The question is which of 12 films that contain tellurium has a work function of 3.2 eV, within 0.1 eV. I answer it by calculating the candidates one after another with PBEsol in the unnamed plane-wave code.

Here are the known values of the mean nearest-neighbour distance for the candidates, taken from earlier calculations.

| candidate | crystal structure | film | mean nearest-neighbour distance (Å) |
|---|---|---|---|
| Sb4Te3Se3(010) | C2/m | 6.2 Å | 2.74 |
| ScTe(11-20) | NiAs type | 10.1 Å | 2.83 |
| Tl5Bi3Sb2Te10(11-20) | – | 11 Å, Sb at the surface | 3.07 |
| Mn2TeSe(11-20) | R3m | 8.5 Å | 2.52 |
| Pt2TeSe(10-10) | – | 7 Å, Se at the surface | 2.70 |
| La4InTe3(100) | I4/mmm | 12.8 Å | 3.14 |
| NbTe2(010) | C2/m | 3.6 Å | 2.67 |
| Ag6TeO6(11-20) | R-3 | 5.1 Å | 2.04 |
| La2BiTe(101) | I4_1/amd | 11.6 Å | 3.14 |
| GaIn3Te4(010) | P-1 | 7.0 Å | 2.94 |
| La2SbTe3(100) | P4/nmm | 4.4 Å | 3.08 |
| InPb4Te5(110) | I4/mmm | 12.8 Å | 3.04 |

Earlier results for films that contain tellurium show that those with a larger mean nearest-neighbour distance mostly have a smaller work function, and I used this to guide my choice. I started with Tl5Bi3Sb2Te10(11-20). Its work function comes out as 4.4 eV. Above target, so the next candidate is La4InTe3(100), with a larger mean nearest-neighbour distance of 3.14 Å. It gives 3.2 eV. I therefore ended the search here, since this is the crystal I set out to find.